The target is an effective hole mass of 0.563 mₑ, with a tolerance of 0.040 mₑ, among 10 crystals of space group Pm. Each candidate is calculated in turn with rVV10 in VASP. Listed below is the band gap of the candidates, as found in earlier calculations.

| candidate | band gap (eV) |
|---|---|
| Ge2Pb2TeSe2S | 0.422 |
| ThSe2S | 0.946 |
| Ge4Te2SeS | 0.691 |
| Pt2Sn2Se5S3 | 0.401 |
| Bi4Se3S3 | 1.049 |
| Ge7SnSe7S | 0.704 |
| CdSn5O6 | 0.913 |
| CdSn5S6 | 0.589 |
| Pb4SO3 | 1.314 |
| Cr3WO12 | 1.085 |

Within crystals of space group Pm, earlier results point to a larger effective hole mass for those with a larger band gap, in most cases. This serves as a guide in the search. First in line is Bi4Se3S3, with an effective hole mass of 0.767 mₑ. With the result too high, ThSe2S follows, having a smaller band gap of 0.946 eV. It gives 1.448 mₑ. This does not fit the rule of thumb: the result for ThSe2S is further from the target, showing that band gap alone does not settle it. The search continues. With the result too high, CdSn5S6 follows, having a smaller band gap of 0.589 eV. It gives 0.429 mₑ. By a linear estimate from the last two results, the target corresponds to a band gap of about 0.636 eV. Among those left, Ge4Te2SeS is nearest with 0.691 eV. It gives 0.572 mₑ. This crystal is the one that was looked for, found after four runs.